Screening crystals of space group Pm-3m that contain carbon by elastic constant C11

Which of 8 crystals of space group Pm-3m that contain carbon has an elastic constant C11 of 418.1 GPa, within 10.0 GPa? We calculated the elastic constant C11 for one candidate at a time with PET-OMat-S in UPET.

Previous calculations provide the volume per atom for every candidate, listed below.

```
candidate	volume per atom (Å³)
GaFe3C	10.45
ZnNi3C	10.64
GaCd3C	20.43
Fe4C	10.64
ScRu3C	13.56
Sc3TlC	18.91
LiCo3C	10.27
Ti4C3N	10.03
```

For crystals of space group Pm-3m that contain carbon, earlier results show that a larger volume per atom mostly goes with a lower elastic constant C11. The choice of candidate follows this.

We began with ZnNi3C, which gives 364.5 GPa. Too low. A smaller volume per atom should help, so Ti4C3N (10.03 Å³) comes next, giving 508.8 GPa. That is too high, so next is a crystal with a larger volume per atom: GaFe3C, at 10.45 Å³. It gives 416.2 GPa. That identifies the crystal sought, and no further candidates are needed.